Searching crystals that contain tin for a wanted bulk modulus

Out of 9 crystals that contain tin, which one has a bulk modulus of 32 GPa (within 4 GPa)? To find out, we calculated the bulk modulus for the candidates one after the other, using MACE-MPA-0 in MACE.

For each candidate, the volume per atom is known from previous calculations:

| candidate | structure | volume per atom (Å³) |
|---|---|---|
| GaSn11 | Cm | 27.7 |
| Mg2SiSnN4 | I-4 | 12.6 |
| AgSn3 | P-6m2 | 25.3 |
| SiGeSn2 | P-4m2 | 27.8 |
| Si4SnC5 | P3m1 | 11.6 |
| Mg3CdSn2O8 | Imm2 | 12.6 |
| NbSn3Se2S6 | Cm | 24.5 |
| ZrSnC2 | P3m1 | 16.2 |
| Ge5Sn2Pb3 | I-4m2 | 30.7 |

For crystals that contain tin, a larger volume per atom usually goes along with a lower bulk modulus, based on earlier results. This helped us choose the next candidate.

The first candidate is AgSn3, and its bulk modulus comes out as 50 GPa. The value is above the target, so we picked SiGeSn2, which has a larger volume per atom (27.8 Å³). Its result is 62 GPa. Against our rule of thumb, SiGeSn2 ends up further from the target. This shows that the volume per atom is not the only thing that counts, so we continued the search. Since the result is above the target, the next candidate should have a larger volume per atom. We pick Ge5Sn2Pb3 (30.7 Å³), which gives 35 GPa. This matches 32 GPa within the tolerance, so the search is over.